## Finding the pressure that gives InN (wurtzite) a chosen lattice parameter a

For InN (wurtzite), which pressure gives a lattice parameter a of 3.523 Å, within 0.002 Å? We answer this with calculations in ABINIT, using AM05. Only the settings 0, 1.5, 3 and 4.5 GPa are available for calculation.

Starting at 0 GPa, we obtain 3.543 Å.

The value so far is too high. Since pressure usually shortens the lattice parameters, the next setting to try is 1.5 GPa, which gives 3.530 Å.

The last two points, joined by a straight line, reach the target at about 2.3 GPa. The closest available setting, 3 GPa, gives 3.518 Å.

Since 1.5 GPa and 3 GPa are adjacent settings whose results lie on opposite sides of 3.523 Å, and neither is close enough, no setting satisfies the tolerance. The best available is 3 GPa, which gives 3.518 Å. Linear interpolation suggests the target would lie at about 2.4 GPa.